Among 8 crystals that contain oxygen, which one reaches a volume per atom of 10.8 Å³, within 0.1 Å³? Calculations with PBE in VASP go through them one at a time. Already known for all candidates is the mean atomic mass, listed below.

| candidate | structure | mean atomic mass (u) |
|---|---|---|
| Zn2CdO3 | R3 | 48.5 |
| SnO2 | P6_322 | 50.2 |
| Lu2SiGeO7 | Pm | 51.1 |
| LaGaB2O6 | R3 | 32.6 |
| Mg2ZrHfO6 | P4/mmm | 41.4 |
| EuCO3 | R3m | 42.4 |
| Ta2VO6 | P-42_1m | 56.5 |
| Mg2Al3GaO8 | C2/m | 23.4 |

Previous results for crystals that contain oxygen point to a simple pattern. Where the mean atomic mass is higher, the volume per atom is mostly larger as well, and the search follows that.

First up is SnO2, which gives 24.9 Å³. Too high, so the next pick has a lower mean atomic mass. That is LaGaB2O6, at 32.6 u, and it comes out at 12.1 Å³. That is too high, so a crystal with a lower mean atomic mass is next: Mg2Al3GaO8, whose mean atomic mass is 23.4 u. It gives 9.8 Å³. Result: no crystal found. The expected mean atomic mass is somewhere between 23.4 u and 32.6 u, going by the data so far and the rule used to pick candidates. No untried candidate lies in that interval. For reference, the closest value came from Mg2Al3GaO8: 9.8 Å³.